**Finding a target refractive index in crystals of three elements**

Which of 14 crystals of three elements has a refractive index of 2.07, within 0.03? We calculate the refractive index one candidate at a time with r2SCAN+D3(BJ) in the unnamed plane-wave code. Before the calculations, the structures were relaxed with r2SCAN.

Earlier calculations give the minimum direct gap of each candidate. They are listed below.

| candidate | minimum direct gap (eV) |
|---|---|
| HfZnO3 (R-3) | 4.9 |
| Al3GaO6 (R-3) | 5.8 |
| LiNbO3 (R3c) | 4.1 |
| Al3InO6 (R-3) | 4.7 |
| ThHf2O6 (C2/m) | 5.7 |
| ZnGeO3 (R-3) | 3.4 |
| InAlN2 (Cm) | 1.6 |
| SrHfO3 (R-3) | 5.3 |
| Cs3NbO8 (I-42m) | 3.5 |
| Cu2SiS3 (Cmc2_1) | 1.8 |
| ScInO3 (Cm) | 3.2 |
| YScO3 (Cm) | 4.4 |
| K3NbO8 (I-42m) | 3.4 |
| Ba4ClF7 (Pm) | 6.7 |

Earlier results show a trend for crystals of three elements. A larger minimum direct gap usually comes with a lower refractive index. We choose candidates with this in mind.

We calculate InAlN2 first and get 2.36. This is too high, so we pick a crystal with a larger minimum direct gap: ScInO3, at 3.2 eV. It gives 2.07. That is the crystal we were after. The search ends.